Search for the biaxial strain in the (001) plane that gives Mg3Hg3Se5S (Cm) a target volume per atom

The question is at which biaxial strain in the (001) plane the volume per atom of Mg3Hg3Se5S (Cm) reaches 28.637 Å³, within 0.030 Å³. Calculations with PBE in VASP answer it. Only the settings 0, +0.5, +1 and +1.5 % are available for runs.

At +0.5 %, the first run gives 28.285 Å³. The last result was too low. It follows from physics that stretching a crystal usually gives it more volume. The search accordingly proceeds to +1.5 %. The run gives 28.620 Å³. This matches the target of 28.637 Å³ closely enough. The search ends.